## A target band gap among crystals that contain barium

Which of 9 crystals that contain barium reaches a band gap of 2.76 eV, within 0.10 eV? We answer this with RPBE in Quantum ESPRESSO 7.5, calculating one candidate at a time. We take the crystal structures from relaxations carried out with PBEsol. The mean atomic mass is available in advance for every candidate and appears in the table below.

| candidate | structure | mean atomic mass (u) |
|---|---|---|
| Ba2MnWO6 | Fm-3m | 60.94 |
| BaZr3O6 | R32 | 50.70 |
| BaSrF4 | P4/nmm | 50.16 |
| BaSrBi | Imm2 | 144.64 |
| Ba2Ag2SeC | P-6m2 | 96.90 |
| BaSrZrSnO6 | P4/mmm | 53.09 |
| Ba2ZrSnSe6 | P4/mmm | 95.84 |
| BaSrHfTiO6 | I-4 | 54.73 |
| Ba2ZrTiO6 | P4/mmm | 50.97 |

Among crystals that contain barium, a higher mean atomic mass mostly goes with a smaller band gap, according to earlier results. The search uses this to pick candidates.

First, we calculate Ba2ZrSnSe6 and obtain 0.00 eV. The result falls short of the target. We pick BaSrHfTiO6, with a lower mean atomic mass of 54.73 u, and obtain 2.70 eV. With this result inside the tolerance, the search is complete.